The goal is the isotropic strain at which C (diamond) has a band gap of 4.55 eV, to within 0.01 eV. Each run uses r2SCAN in the unnamed plane-wave code. The available settings are -3, -2.5, -2, -1.5, -1, -0.5 and 0 %. No others can be computed.

Start at -2 %. This gives 4.51 eV. This is too low. With a single run the direction is unknown, so we test -3 % and get 4.58 eV. A linear estimate from the last two points gives about -2.57 %. We run the closest available setting, -2.5 %, and get 4.55 eV. Close enough to the target of 4.55 eV. The search ends after three runs.